Locating the biaxial strain in the (001) plane at which K2SeBr6 (Fm-3m) attains a given volume per atom

We seek the biaxial strain in the (001) plane at which the volume per atom of K2SeBr6 (Fm-3m) equals 30.670 Å³ to within 0.030 Å³. The calculations use PBEsol as implemented in VASP. Runs are limited to -1, -0.5, 0, +0.5 and +1 %, and no intermediate settings are available.

A first calculation is made at 0 % and gives 30.798 Å³. Physically, stretching a crystal usually gives it more volume. As the value so far is too high, the next run was made with −1 %, which yields 30.502 Å³.

A straight line through the last two runs reaches the target at about −0.43 %. The nearest available setting is −0.5 %, which gives 30.650 Å³. The target value is thus reached within the tolerance, and the search ends at this point.